Which of 9 films that contain tungsten has a density of states near the Fermi level of 0.419 states/eV per atom, within 0.030 states/eV per atom? Each candidate is calculated in turn. The calculations use PBEsol in Quantum ESPRESSO 7.5.

Earlier calculations supply the mean nearest-neighbour distance. The table gives it for every candidate.

```
candidate        crystal structure                     film  mean nearest-neighbour distance (Å)
ZrTi2WC4(11-20)               R-3m                    4.7 Å                                2.106
Ta2Co9W(0001)                 R-3m                   12.3 Å                                2.451
WMo(010)                      Cmme                    4.4 Å                                2.562
WMoN2(11-20)                 P-6m2                    5.7 Å                                2.077
W2Mo3(001)                       –    8 Å, W at the surface                                2.641
Ni2Ir3W5(100)                    –  11 Å, Ni at the surface                                2.618
Ta3WN4(100)                   Imm2                    4.4 Å                                2.090
NbWC2(110)                  P4/mmm                    8.8 Å                                2.126
W3P2C(11-20)                     –   10 Å, C at the surface                                2.275
```

Among films that contain tungsten, a larger mean nearest-neighbour distance mostly goes with a higher density of states near the Fermi level. Earlier results show this. The choice of candidate follows from it.

1. A first calculation for ZrTi2WC4(11-20) gives 0.527 states/eV per atom.
2. That is too high. The next candidate has a smaller mean nearest-neighbour distance. It is WMoN2(11-20), with a mean nearest-neighbour distance of 2.077 Å. It gives 0.401 states/eV per atom.

This is the crystal sought. The search is complete.